# Screening crystals that contain indium for a chosen band gap

Here the question was which of 13 crystals that contain indium reaches a band gap of 3.6 eV, to within 0.1 eV. The candidates were done one after another with PBE in Quantum ESPRESSO. For the crystal structures, a relaxation with another method, PBEsol, was done first.

What we did know from the start is the mean atomic mass of each crystal:

| candidate | mean atomic mass (u) |
|---|---|
| AlIn3N4 (P3m1) | 53.4 |
| ScGa2In3As6 (Cm) | 81.5 |
| Al2In3Sb5 (I-4m2) | 100.7 |
| KInBrCl (P4mm) | 67.3 |
| AlInP2 (Pmn2_1) | 50.9 |
| InBSbAs (Pmm2) | 80.6 |
| AlIn3P4 (P-4m2) | 61.9 |
| Ga4InSbP4 (R3m) | 63.9 |
| Al2In2Sb3As (Pmm2) | 90.5 |
| InAgAu4 (P-6m2) | 168.4 |
| YScAlInO6 (R3) | 37.2 |
| In2O3 (Pbcn) | 55.5 |
| Al2GaInSb2As2 (Pm) | 79.0 |

A helpful pattern from earlier work on crystals that contain indium is that those with a higher mean atomic mass mostly have a smaller band gap. We can use that to decide which candidate to try.

The search begins with AlIn3P4. Its band gap is 1.2 eV. That is too low, so the next candidate should have a lower mean atomic mass: YScAlInO6, with a mean atomic mass of 37.2 u. It gives 3.5 eV. This crystal is the answer, since its result is within the tolerance of the target.